Selecting from crystals that contain gallium by minimum direct gap

Using GPAW with PBEsol+D3, we screen 8 crystals that contain gallium one by one for a minimum direct gap of 3.1 eV within 0.1 eV. The underlying crystal structures were obtained by relaxation with PBE. Already known for all candidates is the mean atomic mass, shown below.

```
candidate,structure,mean atomic mass (u)
Zn2Al2GaInO8,Pm,35.5
GaPO4,P3_121,27.4
GaBiO4,P3_121,57.1
AlGaO3,R3,28.9
GaSbO4,P3_121,42.6
GaAlP2,P-4m2,39.7
GaAlAs2,P-4m2,61.6
Al3Ga3Sb3As2P,P31m,69.7
```

For crystals that contain gallium, earlier results link a higher mean atomic mass mostly to a smaller minimum direct gap. This guides the selection. For GaBiO4, the first candidate, the minimum direct gap is 1.0 eV. The value is too low. Zn2Al2GaInO8, with a lower mean atomic mass (35.5 u), gives 1.7 eV. This is too low, so a crystal with a lower mean atomic mass follows: GaPO4 (27.4 u), giving 4.5 eV. A linear estimate places the target near a mean atomic mass of 31.4 u. The closest remaining candidate, AlGaO3 at 28.9 u, yields 3.6 eV. The search ends without a match. The results so far and the guiding rule place the wanted mean atomic mass between 28.9 u and 35.5 u, but no untried candidate falls in this interval. The closest result is that of AlGaO3, at 3.6 eV.